### Screening films that contain copper for a chosen value of net spin moment per atom

I looked for a crystal among 12 films that contain copper whose net spin moment per atom is 0.23 μB, allowing 0.02 μB either way, using PBEsol in VASP on one candidate at a time. I list the mean nearest-neighbour distance of each candidate here, as known from earlier calculations.

```
candidate          crystal structure                     film  mean nearest-neighbour distance (Å)
Al2CoNiCu2(10-10)                  –   7 Å, Co at the surface                               2.4143
MnAl2Cu(110)                  P4/mmm                    5.9 Å                               2.5353
NiCu2(001)                         –  11 Å, Ni at the surface                               2.4754
AlCoCu(110)             half-Heusler                    5.8 Å                               2.3268
CoCu3(111)                Cu3Au type                    6.1 Å                               2.4799
Mn2Cu3(100)                     C2/m                    7.3 Å                               2.4998
CoCuPt(11-20)                   P3m1                    6.6 Å                               2.4332
Na2CuF4(010)                  P2_1/c                    4.6 Å                               1.9932
Ni2Cu2Ru(001)                   C2/m                    4.1 Å                               2.4266
Ni2CuAg(110)                       –   8 Å, Cu at the surface                               2.4505
MgFeCuMo(110)                   P4mm                    3.7 Å                               2.4804
Ni2Cu3(100)                     C2/m                    3.6 Å                               2.3779
```

For films that contain copper, earlier results suggest that the net spin moment per atom is mostly larger when the mean nearest-neighbour distance is larger. I pick the next candidate with this in mind.

Starting with CoCuPt(11-20), I obtain a net spin moment per atom of 0.73 μB. Too high, so I move to a smaller mean nearest-neighbour distance and pick AlCoCu(110) (2.3268 Å). The result is 0.24 μB. This is the crystal I was looking for.